### Gallium vacancies: screening by defect formation energy

For 13 gallium vacancies, the defect formation energy is not yet known. The crystal that reaches 3.322 eV, within 0.300 eV, is located by calculating the candidates successively with PET-OMat-S in UPET. Listed below is the outward shift of the neighbours of each candidate, as found in earlier calculations.

| candidate | crystal structure | defect | mean outward shift of neighbours (Å) |
|---|---|---|---|
| InGaZnO4 | R3m | Ga vacancy, cell of 27 atoms | 0.2 |
| AlGa5N6 | Cm | Ga vacancy (site 4 of 5), cell of 35 atoms | 0.2 |
| AlGa2SbAs2 | Imm2 | Ga vacancy (next to 4 As), cell of 29 atoms | -0.2 |
| Al2Ga3InN6 | P3m1 | Ga vacancy (site 3 of 3), cell of 35 atoms | 0.2 |
| AlGa3InAs5 | R3m | Ga vacancy (site 3 of 3), cell of 29 atoms | -0.1 |
| Al3GaO6 | R3 | Ga vacancy, cell of 39 atoms | 0.1 |
| Ga3AlAs4 | Pmm2 | Ga vacancy (site 2 of 2), cell of 31 atoms | -0.2 |
| GaS | – | Ga vacancy, sheet, cell of 35 atoms | -0.3 |
| Ga2InSb3 | Imm2 | Ga vacancy, cell of 29 atoms | -0.3 |
| Al2Ga2SbN3 | Pm | Ga vacancy (next to 1 N), cell of 31 atoms | 0.1 |
| ScGa3O6 | R3 | Ga vacancy (site 3 of 3), cell of 39 atoms | 0.2 |
| Ga7Te10 | R32 | Ga vacancy (site 3 of 3), cell of 33 atoms | -0.1 |
| ScGaN2 | R-3m | Ga vacancy, cell of 27 atoms | 0.1 |

Within gallium vacancies, earlier calculations show that a higher defect formation energy mostly accompanies a larger outward shift of the neighbours. Candidates are chosen with this in mind.

The search begins with the Ga vacancy in Al3GaO6. Its defect formation energy is calculated to be 8.379 eV. Since the value is too high, the Ga vacancy in AlGa2SbAs2 is calculated next, its outward shift of the neighbours (-0.2 Å) being smaller. The result is 2.884 eV. As the result falls short of the target, the next candidate should have a larger outward shift of the neighbours. The Ga vacancy in AlGa3InAs5, with -0.1 Å, gives 3.166 eV. The search thus ends with this crystal, whose value matches the target of 3.322 eV within the tolerance.